Target band gap: candidates from crystals that contain sulfur

We are looking for a crystal with a band gap of 2.04 eV, give or take 0.10 eV, among 14 crystals that contain sulfur. Each candidate is calculated in turn with revPBE, using Elk. These runs used structures relaxed previously with PBE.

Below, for each candidate, is its mean atomic mass, which is known beforehand.

```
candidate  structure  mean atomic mass (u)
Cu2ZnSnS4      I-42m                    55
KAg2PS4        I-42m                    52
LaAgSO        P4/nmm                    74
KNa2PS4        I-42m                    31
KYS2            R-3m                    48
NaYS2           R-3m                    44
ZnS           P6_3mc                    49
YAgS2           R-3m                    65
ZnCdSeS         Pmm2                    72
LiYS2           R-3m                    40
NaBiS2        P4/mmm                    74
Ge2TeS        P4/mmm                    76
ZnPbSeS         Pmm2                    96
NaLaSO        P4/nmm                    52
```

The choice is steered by earlier results for crystals that contain sulfur, in which mean atomic mass and band gap mostly move in opposite directions, a higher mean atomic mass going with a smaller band gap. A first run on NaLaSO returns a band gap of 3.26 eV. As the result is above the target, the next candidate should have a higher mean atomic mass. ZnCdSeS, at 72 u, comes out at 1.00 eV. On a straight line through the last two results, the target would lie at a mean atomic mass of roughly 63 u. Among the remaining candidates YAgS2 comes closest, with 65 u. It gives 2.09 eV. That is the one. Three runs in all.